### Finding the biaxial strain in the (10-10) plane that gives InAgAu2Sn (P3m1) a chosen volume per atom

We want the biaxial strain in the (10-10) plane at which InAgAu2Sn (P3m1) has a volume per atom of 22.786 Å³, within 0.008 Å³. To find it, runs are made with PET-OMat-S in UPET 0.3.1. Calculations can be run only at the following settings: -2.4, -1.2, 0, +1.2 and +2.4 %.

The search starts at 0 %. The result there is 22.770 Å³. As things stand the result is too low. We know that stretching a crystal usually gives it more volume, and this points towards +1.2 %. That setting gives 22.812 Å³. The target of 22.786 Å³ lies between the results for 0 % and +1.2 %, which are neighbouring settings, yet neither result falls within the tolerance. The closer of the two is 0 %, with 22.770 Å³. A straight line between the two results reaches the target at about +0.5 %.